## Point defects in crystals that contain sulfur: looking for a chosen change in volume per atom

This search covers 13 point defects in crystals that contain sulfur. The goal is a change in volume per atom of 3.552 % within 0.200 %, and we calculate candidates one at a time using SevenNet-0 in SevenNet 0.13.0. From earlier calculations, the distance to the site's neighbours is already known for every candidate:

| candidate | crystal structure | defect | mean distance to neighbours (Å) |
|---|---|---|---|
| KS | P-62m | N-doped, cell of 36 atoms | 1.70 |
| PtS | P4_2/mmc | As-doped, −0.75% biaxial strain in the (001) plane, cell of 32 atoms | 2.41 |
| Sr2SeS | P4/nmm | 25% Sb | 3.22 |
| LaCuSO | P4/nmm | Cl-doped, cell of 32 atoms | 3.16 |
| MgPbSeS | R3m | 25% Cl | 2.99 |
| Cd6Se5S | R3 | Sb-doped, cell of 24 atoms | 2.81 |
| Mg4ZnHgSe2S4 | Cm | Bi-doped, cell of 24 atoms | 2.76 |
| Zn5Se2S3 | R3m | 6.67% Ga | 2.42 |
| Sr3Sc2Cu2S2O5 | I4/mmm | Se-doped, cell of 28 atoms | 2.61 |
| Cd4TeS3 | P-43m | As-doped, cell of 32 atoms | 2.62 |
| CrCuS2 | R3m | 25% Co, +3% biaxial strain in the (0001) plane | 2.40 |
| NaBiSeS | R3m | Zn-doped, cell of 28 atoms | 2.85 |
| FeCu2SnS4 | Fmm2 | Bi-doped, cell of 32 atoms | 2.66 |

In earlier results for point defects in crystals that contain sulfur, the ones whose distance to the site's neighbours is larger mostly have a change in volume per atom that is larger, so the distance to the site's neighbours is a useful guide here. Our first calculation is for MgPbSeS with 25% Cl and gives -0.374 %. Below the target. Sr2SeS with 25% Sb has a larger distance to the site's neighbours, 3.22 Å, and gives 3.646 %. The calculation for Sr2SeS with 25% Sb gives 3.646 % and meets the target. The search took two runs.